The effective hole mass we want: a search through crystals that contain lead

Which of 11 crystals that contain lead has an effective hole mass of 0.304 mₑ, to within 0.040 mₑ? I answer it with GLLB-SC in GPAW 26.7.0, one candidate after another. Before these calculations, r2SCAN serves to relax the crystal structures. Here is the band gap for each candidate, as known from earlier calculations.

```
candidate                  band gap (eV)
HgPb3Se2S2 (Cm)                     1.03
PbBrCl (P4/nmm)                     4.56
PbZrO3 (cubic perovskite)           4.66
Cd2PbSe3 (P3m1)                     1.83
CsPbHCO3 (P-6m2)                    2.94
Ti4Pb2O9F2 (C2/m)                   4.13
BePb2SeS2 (P3m1)                    1.61
PbTiO3 (P4mm)                       3.19
SnPbCl2F2 (P4mm)                    4.45
KPbBr3 (cubic perovskite)           2.91
PbSe (rock salt)                    1.01
```

Among crystals that contain lead, a larger band gap mostly goes with a larger effective hole mass, according to earlier results. That guides which candidate I try. For KPbBr3, the first candidate, the effective hole mass comes out at 0.191 mₑ. Since the result lies below the target, I pick PbTiO3, whose band gap is larger at 3.19 eV. It gives 0.606 mₑ. From the last two results, a straight line gives about 2.99 eV for the band gap. I take CsPbHCO3 (2.94 eV), the nearest candidate left, and get 0.303 mₑ. That is within the tolerance, so this is the crystal the search was for.